Calculations with HSE06@PBE in GPAW are used to find a suitable share of Ge replaced by Si for Ge2N2O (Cmc2_1). The target is a band gap of 6.5 eV. The tolerance is 0.1 eV. The crystal structures were relaxed beforehand with r2SCAN. Calculations are restricted to the settings 0, 25, 50, 75 and 100 %.

A first calculation is made at 25 %. It returns 4.9 eV. Since the value is too low, the setting has to change. Which way to change it is unknown after one run. The run at 50 % gives 5.5 eV. The last two results define a straight line. This line meets the target at about 92 %. The next run uses the nearest setting, 100 %, and gives 6.6 eV. The target of 6.5 eV is reached within the tolerance. The search stops after three runs.